The Fermi velocity of Ru (hcp) should come to 7.39 ×10⁵ m/s, within 0.01 ×10⁵ m/s. Calculations in VASP 6.6.1 with r2SCAN show at which pressure this happens. Runs are possible only at 0, 3, 6 and 9 GPa.

A run at 3 GPa opens the search with 7.23 ×10⁵ m/s.
That is too low. One run does not show which way to go, so a second run follows at 0 GPa. It gives 7.15 ×10⁵ m/s.
A straight line through the last two results puts the target at roughly 9.0 GPa. At 9 GPa, the nearest setting available, the value is 7.39 ×10⁵ m/s.
That is within the tolerance. The search ends after three runs.